## Screening of crystals that contain antimony for a target band gap

Among 12 crystals that contain antimony, the one with a band gap of 1.645 eV, within 0.070 eV, is sought. The band gap is calculated for one candidate at a time with LDA in GPAW. Structural relaxation was carried out with PBEsol before the calculations reported here. The candidates are listed below together with their mean atomic masses, which are known in advance.

| candidate | structure | mean atomic mass (u) |
|---|---|---|
| AgSbF4 | Pmn2_1 | 50.9 |
| CuSbS2 | R3m | 62.4 |
| InAlSb2 | R3m | 96.3 |
| SiPbSb2 | P3m1 | 119.7 |
| Al2InSb5N8 | I-4m2 | 55.6 |
| CsKAgSbCl6 | P4/nmm | 61.4 |
| Al4BSbAs4 | Imm2 | 54.0 |
| Ga3BiSbP | Cm | 95.1 |
| Ge2BiSbSe5 | Cm | 96.8 |
| GaIn3Bi3Sb | Pmm2 | 145.4 |
| Na3SbS4 | I-43m | 39.9 |
| AlSbN2 | Cm | 44.2 |

Candidates were chosen with reference to earlier results for crystals that contain antimony, which show that a higher mean atomic mass mostly goes with a smaller band gap.

The first candidate is Al2InSb5N8, for which a band gap of 0.000 eV is obtained. This result is too low, so a crystal with a lower mean atomic mass is taken next: Na3SbS4, with a mean atomic mass of 39.9 u. It gives 1.676 eV. As this value lies within the tolerance of the target, the search among the crystals was concluded with this candidate.